Runs with PBEsol in GPAW are to find the biaxial strain in the (11-20) plane at which the in-plane stress of HfZn2SnO6 (R3) is -3.27 GPa, within 0.70 GPa. Choice of setting is restricted to -2.4, -1.2, +1.2 and +2.4 %.

Start at -2.4 %, giving -7.38 GPa. Value too low. Because more stretching needs more tensile stress, the search moves to +1.2 %. Result: 3.32 GPa.

A straight line through the last two runs reaches the target near -1.0 %. The nearest available setting is -1.2 %, which gives -3.57 GPa. That meets the target of -3.27 GPa within tolerance after three runs. Search complete.